Search over pressure for the target lattice parameter c of ScInN2 (P4/mmm)

Runs with SevenNet-0 in SevenNet determine at which pressure the lattice parameter c of ScInN2 (P4/mmm) equals 4.6015 Å, within 0.0020 Å. We can run calculations only at 0, 1.5, 3 and 4.5 GPa.

At 0 GPa, the first calculation yields 4.6329 Å. The value so far is too high. Since pressure usually shortens the lattice parameters, the search moves to 1.5 GPa, which gives 4.6218 Å. A straight line through the last two runs reaches the target at about 4.2 GPa. The nearest available setting is 4.5 GPa, which gives 4.6006 Å. That is within the tolerance, which ends the search after three runs.